The search concerns AlGaIn2O6 (R3): which biaxial strain in the (0001) plane gives a density of 6.36 g/cm³, within 0.01 g/cm³? It is carried out with PBEsol in the unnamed plane-wave code. Runs can be performed at the following settings only: 0, +0.8, +1.6 and +2.4 %.

The search begins at 0 %, which gives 6.45 g/cm³. So far the result is too high. It is known that stretching a crystal usually lowers its density. The next setting was therefore +0.8 %, which gave 6.40 g/cm³. A straight line through the last two runs reaches the target at about +1.44 %. The nearest available setting, +1.6 %, gives 6.34 g/cm³. +0.8 % and +1.6 % are neighbouring settings. The target of 6.36 g/cm³ lies between their results, but neither is within the tolerance. The closest is +1.6 %, with 6.34 g/cm³. Linear interpolation between the two results puts the target at about +1.33 %.